The volume per atom of V2GaC (P6_3/mmc) is to reach 11.86 Å³, within 0.02 Å³, by a suitable choice of biaxial strain in the (0001) plane. Calculations with PBEsol in the unnamed code find it. The search is restricted to -1, 0, +1 and +2 %, since no other settings can be run.

Run 1, at 0 %, gives 11.59 Å³. So far the result is too low, and stretching a crystal usually gives it more volume. This points to +2 %, which gives 11.87 Å³.

This is within the tolerance, and the search stops here, after two runs. To hit 11.86 Å³ exactly, interpolation between the runs suggests about +1.93 %.